### Finding the share of S replaced by Se that gives Cd2TeS (P3m1) a target mean nearest-neighbour distance

We want the mean nearest-neighbour distance of Cd2TeS (P3m1) to come to 2.597 Å, give or take 0.003 Å, and we look for the share of S replaced by Se that does this. Each run is a Stillinger-Weber calculation in LAMMPS. We can only run the calculation at the following settings: 0, 33.3, 66.7 and 100 %.

The first run, at 33.3 %, gives 2.615 Å.

Since the result is too high and one run gives no direction, we add a run at 66.7 %. It gives 2.631 Å.

That moved us away from the target. The next run is at 0 %, on the other side, and gives 2.599 Å.

This is close enough to 2.597 Å, so the search is complete after three runs.